**Candidates for a given effective hole mass among crystals of four elements**

It is to be found which of 14 crystals of four elements reaches an effective hole mass of 1.2 mₑ to within 0.1 mₑ. For this, LDA calculations in GPAW are run on one candidate at a time.

Earlier calculations provide the band gap of every candidate, as shown below.

```
candidate    structure  band gap (eV)
Al2GaInN4        P-42m          2.075
YInAg2Te4       P222_1          0.729
W2Te2SeS          P3m1          0.341
Al2GaSbAs2       I-4m2          0.974
ScAlBi2O6           R3          2.950
Li2In2Se3S          C2          1.630
TaNbH2O6           R32          2.088
LuY3Pt4Sb4       P-43m          0.388
Al2Ga4As3P3         C2          1.296
La2SnPbO6           R3          2.537
TiCd2SnO6           R3          2.314
Li2ZnSnS4        I-42m          1.714
Zn5CdSe3S3          Cm          1.016
Zn8Te2Se3S3       P3m1          0.311
```

In choosing candidates, use is made of earlier results for crystals of four elements, in which a larger effective hole mass was mostly found where the band gap was larger. A first calculation was made for Li2In2Se3S, giving 0.4 mₑ. Since the result was too low, ScAlBi2O6 was chosen next for its larger band gap of 2.950 eV. A value of 1.7 mₑ was obtained. From a straight line through the last two points, the target is expected at a band gap of about 2.442 eV. The run was made for La2SnPbO6, whose band gap of 2.537 eV is closest, giving 2.0 mₑ. Contrary to the rule of thumb, La2SnPbO6 gave a value further from the target, which shows that the band gap does not decide the matter alone. The search was then continued. Since the result was too high, Li2ZnSnS4 was chosen next for its smaller band gap of 1.714 eV. A value of 0.5 mₑ was obtained. The linear estimate based on the last two results is a band gap of about 2.098 eV. Since TaNbH2O6, with 2.088 eV, comes nearest among the remaining candidates, it was chosen, and 0.7 mₑ was found. The value is too low. The search moves to a larger band gap. For TiCd2SnO6, with 2.314 eV, the result is 1.2 mₑ. This is the crystal that was looked for, and no further candidates are examined. In total, six runs were required.